We look for the biaxial strain in the (001) plane that gives Si (diamond) a strain normal to the plane of 0.8 %, to within 0.2 %, using PBE in ABINIT. The only settings we can calculate are -2, -1, +1 and +2 %.

We start at +2 % and get -1.5 %.

So far the value is too low, and a crystal that is stretched in a plane usually gets thinner across it. This points to -1 % as the next setting. It gives 0.7 %.

The value is close enough to 0.8 %, so the search closes after two runs.